The search is for a crystal among 11 crystals that contain niobium whose formation energy is -0.94 eV/atom, within 0.07 eV/atom. Candidates are calculated one at a time with PBE in VASP 6.6.1. The table below lists the mean nearest-neighbour distance of each candidate, taken from calculations made earlier.

| candidate | structure | mean nearest-neighbour distance (Å) |
|---|---|---|
| K4NbVAg2S8 | F222 | 2.5545 |
| Nb3Co2NiRu6 | Pmm2 | 2.6672 |
| Zr2NbSiO8 | Cmmm | 1.9179 |
| TaNbS5 | Pmn2_1 | 2.2664 |
| TaNbS5 | Cmcm | 2.3309 |
| TaNb3N4 | Cmmm | 2.1979 |
| Nb3CrN4 | R-3m | 2.1592 |
| Li2Nb2CdO7 | I4/mmm | 2.0365 |
| TaNbCN | R3m | 2.1960 |
| Nb4CN3 | Pmm2 | 2.2324 |
| NbW2O8 | Amm2 | 1.9141 |

Among crystals that contain niobium, a larger mean nearest-neighbour distance has mostly gone together with a higher formation energy in earlier results, and the choice of candidates follows this trend. Zr2NbSiO8 is taken first, with a result of -2.89 eV/atom. To raise the value, a crystal with a larger mean nearest-neighbour distance is needed. K4NbVAg2S8, with 2.5545 Å, gives -0.99 eV/atom. This crystal is therefore the one sought, and the search ends.